Among 12 crystals that contain iron, the aim is to find a crystal with a density of 10.170 g/cm³, within 0.300 g/cm³. Each candidate is calculated in turn, using PBEsol in the unnamed code. The following table lists the known mean atomic mass of each candidate.

```
candidate      structure  mean atomic mass (u)
AlInFe2Co4          R-3m                    61
RbFeF4            P4/mmm                    36
Fe3Au         Cu3Au type                    91
Fe3Ni4Pd3Pt2        P2/m                    93
FePdSn3Pb             C2                   121
InFe3C             Pm-3m                    59
Fe3CoNiPd             Cm                    65
BaFe2Se3            Pnma                    81
LiFeO2              R-3m                    24
Fe4N               P-43m                    47
Sr3Fe2CuO6        P4/mmm                    45
Mn2Fe3Pd7           Fmmm                    85
```

Earlier results for crystals that contain iron indicate that a higher mean atomic mass mostly goes with a higher density, and the workflow uses this to choose among the candidates.

Starting the search, BaFe2Se3 is calculated first and gives 5.925 g/cm³.

This is too low, so the next candidate should have a higher mean atomic mass. The choice is FePdSn3Pb, whose mean atomic mass is 121 u, and it gives 9.991 g/cm³.

With this value the crystal meets the requirement, and no further candidates need to be calculated.